At which biaxial strain in the (0001) plane does the minimum direct gap of Ga3AlAs4 (P3m1) reach 0.58 eV, within 0.01 eV? I answer this with PBEsol calculations in GPAW. Available settings: 0, +0.5, +1 and +1.5 %. Calculations at other settings are not possible.

My first run is at 0 %. It gives 0.62 eV. My first run used the setting at one end of the range, and its result came out too high. That leaves only settings on one side, so I ran +0.5 % next, which gives 0.58 eV. This meets the target within the tolerance, which ends the search after two runs.